**Selecting a crystal by band gap from a set of crystals of space group I4_1md**

In this exercise we search among 16 crystals of space group I4_1md for one whose band gap is 4.090 eV within 0.200 eV. Each candidate is calculated in turn with HSE06@PBE in GPAW 26.7.0. Before these calculations, the structures were relaxed with PBEsol, a different method.

Before any calculation, the mean atomic mass of all candidates is known. It is listed below.

| candidate | mean atomic mass (u) |
|---|---|
| PdF4 | 36 |
| Sb2TeS2 | 87 |
| CaMgH4 | 11 |
| PtH4 | 40 |
| TaAlO4 | 45 |
| NbN | 53 |
| Ba2S3 | 74 |
| SnSiO4 | 35 |
| HfGeO4 | 53 |
| Ga2TeS2 | 66 |
| HfSnO4 | 60 |
| TaRhO4 | 58 |
| NbNO | 41 |
| GeSnO4 | 43 |
| MgZnF4 | 28 |
| HfSiO4 | 45 |

Earlier results for crystals of space group I4_1md show that mean atomic mass and band gap mostly move in opposite directions, so that a higher mean atomic mass tends to go with a smaller value of band gap. We use this to guide the choice among the candidates. The search opens with GeSnO4, whose band gap is 2.853 eV. That falls short, so we pick a candidate with a lower mean atomic mass, namely MgZnF4 (28 u), which yields 7.264 eV. Joining the last two results by a straight line, we expect the target near a mean atomic mass of 39 u. The closest remaining candidate is PtH4, at 40 u, which yields 2.975 eV. A linear estimate from the last two points places the target at a mean atomic mass of roughly 37 u. We therefore take PdF4 (36 u), the nearest of those left, and obtain 2.818 eV. Contrary to our rule of thumb, PdF4 takes us further from the target. Clearly the mean atomic mass does not decide everything, and the search goes on. Since the result is too low, we choose SnSiO4, whose mean atomic mass of 35 u is lower. The calculation gives 4.289 eV. With this result the search ends, since the crystal matches the target of 4.090 eV.